**Screening crystals of space group R-3m by Fermi velocity**

The target is a Fermi velocity of 4.73 ×10⁵ m/s, with a tolerance of 0.10 ×10⁵ m/s. There are 10 crystals of space group R-3m to choose from. Each Fermi velocity comes from an optB86b-vdW calculation in VASP. The structures used here come from an earlier relaxation with PBEsol. The mean atomic masses of all candidates are known in advance. They are shown below.

```json
[
  {"candidate": "NiRh", "mean atomic mass (u)": 80.80},
  {"candidate": "Cd2TeSe", "mean atomic mass (u)": 107.85},
  {"candidate": "NaTiO2", "mean atomic mass (u)": 25.71},
  {"candidate": "Ta2SiC", "mean atomic mass (u)": 100.50},
  {"candidate": "FeCo3", "mean atomic mass (u)": 58.16},
  {"candidate": "LiVSe2", "mean atomic mass (u)": 53.96},
  {"candidate": "Nb2SiC", "mean atomic mass (u)": 56.48},
  {"candidate": "LaPt2Si", "mean atomic mass (u)": 139.29},
  {"candidate": "Ba2N", "mean atomic mass (u)": 96.22},
  {"candidate": "RuRe", "mean atomic mass (u)": 143.64}
]
```

Among crystals of space group R-3m, a higher mean atomic mass usually goes with a higher Fermi velocity. The search uses this to pick the next candidate. The search starts with RuRe. The result is 5.67 ×10⁵ m/s. The result is above the target. The next candidate should have a lower mean atomic mass. That is Cd2TeSe, at 107.85 u, which gives 4.72 ×10⁵ m/s. The result is within the tolerance of the target. This crystal is the answer, found after two runs.